### Finding the biaxial strain in the (0001) plane that gives CoPd (P-3m1) the wanted volume per atom

I wanted to find the biaxial strain in the (0001) plane at which CoPd (P-3m1) had a volume per atom of 13.085 Å³, to within 0.020 Å³, and ran SevenNet-0 calculations in SevenNet to find it. The calculations could only be run at -3, -2, -1 and 0 %.

At -1 %, the first result was 13.406 Å³.

With the result too high, I used the fact that stretching a crystal usually gives it more volume to pick the side of the next step. -3 % gave 13.084 Å³.

The result was within the tolerance, which ended the search after two runs.

If one interpolates between the runs, 13.085 Å³ exactly would fall at about -2.99 %.